**The in-plane stress of Ca3Ag3SbAsP (P-6) as a function of the biaxial strain in the (0001) plane**

We determine, through calculations with SevenNet-0 in SevenNet, the biaxial strain in the (0001) plane at which the in-plane stress of Ca3Ag3SbAsP (P-6) equals 0.3 GPa within 0.1 GPa. Only the settings -1, -0.5, +0.5 and +1 % were available for the calculations, and any answer must be drawn from them.

Starting at −1 %, the calculation returns −0.8 GPa. The value so far was too low. Because more stretching needs more tensile stress, the next run used −0.5 %, which gave −0.4 GPa. Following a linear estimate of about +0.37 % from the last two runs, we take the closest available setting, +0.5 %, which gives 0.3 GPa. The result falls within the tolerance, which ends the search after three runs.